Our aim was to identify, among 8 crystals that contain calcium, a crystal with an elastic constant C11 of 96.85 GPa to within 4.00 GPa. Each candidate's elastic constant C11 was calculated in turn with vdW-DF-cx in SIESTA.

For each of the candidates, the mean nearest-neighbour distance is available from previous calculations, as shown below.

<table>
<tr><th>candidate</th><th>mean nearest-neighbour distance (Å)</th></tr>
<tr><td>CaSiF6 (Fm-3m)</td><td>1.787</td></tr>
<tr><td>Ca3PbO (Pm-3m)</td><td>2.607</td></tr>
<tr><td>CaS (rock salt)</td><td>2.833</td></tr>
<tr><td>CaAl2S4 (spinel)</td><td>2.497</td></tr>
<tr><td>BaCaNb2O6 (Fm-3m)</td><td>2.191</td></tr>
<tr><td>CaZnTe2 (R-3m)</td><td>2.977</td></tr>
<tr><td>CaMgGe (half-Heusler)</td><td>2.927</td></tr>
<tr><td>CaAl2 (P6/mmm)</td><td>2.854</td></tr>
</table>

Earlier results for crystals that contain calcium show that those with a larger mean nearest-neighbour distance mostly have a lower elastic constant C11, and this was used to guide the choice of candidates. Our starting point was CaZnTe2, for which the calculation gave 78.99 GPa. Since the value lay below the target, the next candidate was CaMgGe, which has a smaller mean nearest-neighbour distance of 2.927 Å, and its calculation returned 95.69 GPa. The search therefore stopped with this crystal as the one being looked for.